## Target lattice parameter a search in crystals of space group Fm-3m that contain oxygen

Among 10 crystals of space group Fm-3m that contain oxygen, we look for a lattice parameter a of 8.42 Å, to within 0.03 Å, running PBEsol in Quantum ESPRESSO 7.5 for one candidate after another. Listed below: the known mean atomic mass of all candidates.

| candidate | mean atomic mass (u) |
|---|---|
| Ba2LaTaO6 | 69.1 |
| YTaGe2O6 | 51.1 |
| Ba2SnPbO6 | 69.7 |
| NaSr2ClO6 | 33.0 |
| Ba2ScTaO6 | 59.7 |
| Sr2CaMoO6 | 40.7 |
| AgW2O6 | 63.5 |
| Sr2MgWO6 | 47.9 |
| Ba2YTaO6 | 64.1 |
| Sr2ZrPbO6 | 57.0 |

Guiding the choice is a trend from earlier results for crystals of space group Fm-3m that contain oxygen: those with a higher mean atomic mass mostly have a larger lattice parameter a.

A first calculation, for Sr2ZrPbO6, returns 8.34 Å. That is too low, so a crystal with a higher mean atomic mass is next: Ba2ScTaO6, whose mean atomic mass is 59.7 u. It gives 8.19 Å. Against expectation, Ba2ScTaO6 lands further from the target. Clearly mean atomic mass alone does not decide, and the search continues. Since the result falls short of the target, Ba2SnPbO6 follows, with a higher mean atomic mass of 69.7 u, and yields 8.41 Å. This is the crystal that was looked for. It meets 8.42 Å, and the search needed three runs.